## The pressure that gives WSi2 (I4/mmm) a chosen basal-plane Drude plasma energy

This entry finds the pressure at which the basal-plane Drude plasma energy of WSi2 (I4/mmm) reaches 2.78 eV, within 0.01 eV. Calculations with PBEsol in VASP 6.6.1 supply each value. Only the settings 0, 4, 8, 12 and 16 GPa are available for this search.

Starting at 0 GPa, the calculation gives 2.63 eV. The opening run takes the outermost setting and falls short of the target. No setting lies further out, so the next candidate is 8 GPa. It gives 2.73 eV. A straight line through the last two runs reaches the target at about 12.0 GPa. The nearest available setting is 12 GPa, and it gives 2.78 eV. The value falls within the tolerance of the target, which ends the search.